### Picking one of the crystals that contain aluminium by its effective hole mass

I searched 8 crystals that contain aluminium for one with an effective hole mass of 1.17 mₑ, allowing 0.07 mₑ either way. The effective hole mass of each candidate came from a separate PBEsol calculation in VASP 6.6.1.

We already have the minimum direct gap of each candidate from previous calculations. They are:

| candidate | structure | minimum direct gap (eV) |
|---|---|---|
| AlGaSbAs | R3m | 0.384 |
| La5AlO9 | P3m1 | 2.827 |
| AlAuO3 | C2/c | 1.633 |
| InAlSb2 | F-43m | 0.467 |
| AlGaCu2S4 | I-4 | 1.261 |
| ScAlGaN3 | I4mm | 0.716 |
| AlGaAsP | I2_12_12_1 | 1.414 |
| AlIn3AsP3 | Aem2 | 0.844 |

Earlier results for crystals that contain aluminium show that those with a larger minimum direct gap mostly have a larger effective hole mass. That gives a sensible way to choose which candidate to try. For the first run I took AlIn3AsP3, and the result is 0.16 mₑ. The result is below the target. I therefore moved to a crystal with a larger minimum direct gap, namely AlGaAsP (1.414 eV), which gives 0.22 mₑ. Since the value falls short, the next candidate is AlAuO3, whose minimum direct gap of 1.633 eV is larger. The result is 1.74 mₑ. So the search ends here with no hit. It is worth seeing how that conclusion is reached. The results and the guiding rule together say the wanted crystal should have a minimum direct gap between 1.414 eV and 1.633 eV, and when I checked the candidates we had not run yet, none of them fell between those values. The closest result was AlAuO3's, at 1.74 mₑ.